Matching a wanted maximum zone-centre phonon frequency without LO shift with one of the crystals of three elements

To find which of 12 crystals of three elements has a maximum zone-centre phonon frequency without LO shift of 125 cm⁻¹, within 20 cm⁻¹, we run r2SCAN calculations in GPAW 26.7.0 on one candidate at a time. Each candidate's mean atomic mass is already available:

```
candidate     structure  mean atomic mass (u)
Zn3Te2Se          I-4m2                 88.39
Al2CoRu         Heusler                 53.49
Li2IBr           P4/mmm                 55.17
NbFeSb     half-Heusler                 90.17
CdHg2Te3           P3m1                149.40
BaAlSi            P-6m2                 64.13
Ge2TeSe          P4/mmm                 87.96
TaNbC2            P-6m2                 74.47
Rb2PbCl6          Fm-3m                 65.65
Si2GeC             P3m1                 35.20
YTlAu2          Heusler                171.81
CaAgAs            P-62m                 74.29
```

Earlier results for crystals of three elements show that those with a higher mean atomic mass mostly have a lower maximum zone-centre phonon frequency without LO shift. We use this to guide the choice.

Candidate one is Rb2PbCl6, and its maximum zone-centre phonon frequency without LO shift is 282 cm⁻¹.

This lies above the target. A crystal with a higher mean atomic mass comes next, namely NbFeSb (90.17 u), and the result is 266 cm⁻¹.

Too high. We pick a crystal with a higher mean atomic mass, CdHg2Te3 (149.40 u), and get 145 cm⁻¹.

The answer is CdHg2Te3, with 145 cm⁻¹.